## SiO2 (rutile): band gap controlled by uniaxial strain along x

A series of LDA calculations with the unnamed plane-wave code was used to identify the uniaxial strain along x at which the band gap of SiO2 (rutile) comes to 6.19 eV, within 0.02 eV. Calculations are available only at the following settings: -2.4, -1.8, -1.2, -0.6 and 0 %.

The search started at 0 % with a result of 5.81 eV. A value below the target at the limiting setting restricted the search to the settings on the opposite side. Accordingly, -1.2 % was chosen for the second run, and it gave 5.99 eV. The straight line through the last two points meets the target at roughly -2.53 %. We therefore ran -2.4 %, the nearest available setting, and obtained 6.19 eV. With the target of 6.19 eV reproduced within the tolerance, the search is complete.